The question is which of 9 films that contain gold has a work function of 4.27 eV, within 0.02 eV. The work function is calculated for one candidate at a time with AM05 in SIESTA.

The mean nearest-neighbour distance of each candidate is known from earlier calculations and is listed below.

```
candidate        crystal structure                     film  mean nearest-neighbour distance (Å)
LiAu2Hg(0001)                    –   7 Å, Au at the surface                               2.7839
Cu2Au2SiSn(001)                  –  13 Å, Si at the surface                               2.5967
Ni2Au2SnSb(001)                  –  12 Å, Sb at the surface                               2.6490
InNi2Au2Sn(001)                  –  12 Å, In at the surface                               2.6557
CaCdAu2(110)               Heusler                    9.7 Å                               2.9156
Ni2Au2SnPb(001)                  –  12 Å, Pb at the surface                               2.6621
CuAuSn(001)                      –  13 Å, Sn at the surface                               2.6954
Cu2Au2SnSb(001)                  –  13 Å, Sb at the surface                               2.6921
InCu2Au2Sn(001)                  –  13 Å, In at the surface                               2.6915
```

For films that contain gold, earlier results suggest that a larger mean nearest-neighbour distance mostly goes with a smaller work function, and the choice of candidates follows this.

First candidate: Ni2Au2SnSb(001), with a work function of 4.51 eV.

The result is above the target. I turn to a crystal with a larger mean nearest-neighbour distance, CuAuSn(001) (2.6954 Å), which gives 4.38 eV.

That is too high, so the next candidate should have a larger mean nearest-neighbour distance: LiAu2Hg(0001), with 2.7839 Å. It gives 4.17 eV.

Summary after three runs: the search found no crystal. With 4.27 eV as the target, the search rule and the results in hand place the wanted mean nearest-neighbour distance between 2.6954 Å and 2.7839 Å, and no remaining candidate has a value there. The closest result was 4.17 eV, for LiAu2Hg(0001).